We search 10 single layers for an effective electron mass of 0.7 mₑ, allowing 0.1 mₑ. The effective electron mass of each candidate is computed separately with PBEsol in GPAW. Structures used here come from earlier relaxations with r2SCAN.

Earlier calculations already provide the band gap for every candidate, listed here.

```
candidate  band gap (eV)
WMoTe2Se2            1.3
SnPHO3               4.2
BiSbSe3              0.6
MgSn3O4              2.6
BiSbS3               0.8
ScBiSb2S6            1.1
BiSbTe3              0.8
ZnSn3O4              2.5
CdI2                 2.6
WMoTe2SeS            1.2
```

Among single layers, a larger band gap has mostly gone with a larger effective electron mass in earlier results, and the search uses this as a guide.

The first result, for SnPHO3, is 2.1 mₑ. The result exceeds the target. We move to a smaller band gap and take WMoTe2Se2 (1.3 eV), which yields 0.5 mₑ. To raise the value, the next candidate has a larger band gap. This is ZnSn3O4 at 2.5 eV, giving 0.6 mₑ. The result is close enough to 0.7 mₑ, and this crystal completes the search.